Which of the crystals that contain hafnium reaches a wanted formation energy

Using r2SCAN in VASP 6.6.1, I calculate the formation energy of 11 crystals that contain hafnium one at a time until one gives -0.40 eV/atom within 0.10 eV/atom.

The table gives the mean nearest-neighbour distance of each candidate, taken from earlier calculations.

| candidate | mean nearest-neighbour distance (Å) |
|---|---|
| Hf2TiNbSe8 (Cmm2) | 2.54 |
| ZrHfRu4Si4 (P4/mmm) | 2.49 |
| ZrHfSe4 (P-4m2) | 2.66 |
| Ba2ZrHfO6 (P4/mmm) | 2.26 |
| HfO2 (P4_2/mnm) | 2.08 |
| HfTiSiGe (Cmm2) | 2.61 |
| Hf2Zn (I4/mmm) | 2.89 |
| KBaHfNbO6 (F-43m) | 2.19 |
| HfZnBi (Pmmn) | 2.94 |
| ZrHfO4 (P2_12_12) | 2.04 |
| ZrHfTiN3 (P3m1) | 2.22 |

My choice was guided by earlier results for crystals that contain hafnium. In these, a larger mean nearest-neighbour distance mostly comes with a higher formation energy.

I start with HfO2, whose formation energy comes out at -3.89 eV/atom. Too low, so next comes Hf2Zn with a larger mean nearest-neighbour distance of 2.89 Å, giving -0.20 eV/atom. Too high, so next comes HfTiSiGe with a smaller mean nearest-neighbour distance of 2.61 Å, giving -0.46 eV/atom. With this result, the search is complete. This is the crystal I was after.